Target: a band gap of 1.0 eV, within 0.1 eV. The candidates are 15 films that contain scandium. We run r2SCAN calculations in the unnamed code, one crystal after another.

Earlier calculations cover the mean nearest-neighbour distance of each candidate. The values are collected in this table.

| candidate | crystal structure | film | mean nearest-neighbour distance (Å) |
|---|---|---|---|
| ScInO3(11-20) | R3c | 8.2 Å | 2.046 |
| YSc2In2N5(010) | Imm2 | 9.2 Å | 2.263 |
| ScPd7As2(100) | I4/mmm | 6.0 Å | 2.533 |
| Sc4GaPt3(11-20) | R-3m | 11.6 Å | 2.740 |
| Sc2GaN3(100) | Cmc2_1 | 5.4 Å | 2.003 |
| Sc3Al2N5(100) | C2/m | 6.9 Å | 1.984 |
| ScZnAlO4(11-20) | R3m | 8.0 Å | 1.888 |
| ScZrTaO6(100) | P4_2nm | 9.6 Å | 1.955 |
| Sc2GeTe3Se(010) | Imm2 | 11.6 Å | 2.697 |
| ScC(001) | rock salt | 18.5 Å | 2.318 |
| Sc2PtIr(110) | P4/mmm | 4.5 Å | 2.657 |
| Y2Sc3In5N10(010) | – | 8 Å, Y at the surface | 2.215 |
| Sc3GaIn2N6(010) | C2/m | 9.6 Å | 2.114 |
| Sc2InN3(10-10) | P-3m1 | 11.2 Å | 2.126 |
| ScN(110) | zinc blende | 8.6 Å | 2.053 |

Earlier results for films that contain scandium show a trend. Those with a larger mean nearest-neighbour distance mostly have a smaller band gap. We use this to guide the choice.

The first candidate is ScZnAlO4(11-20). Its band gap comes out as 3.6 eV. Too high. We move to a larger mean nearest-neighbour distance and try ScPd7As2(100) (2.533 Å). The result is 0.0 eV. From a linear estimate, the target sits at a mean nearest-neighbour distance of about 2.354 Å. ScC(001) (2.318 Å) is the closest candidate left. We get 0.0 eV. Too low. We move to a smaller mean nearest-neighbour distance and try Sc3GaIn2N6(010) (2.114 Å). The result is 1.0 eV. The result is close enough to the target. So this crystal is the one we wanted.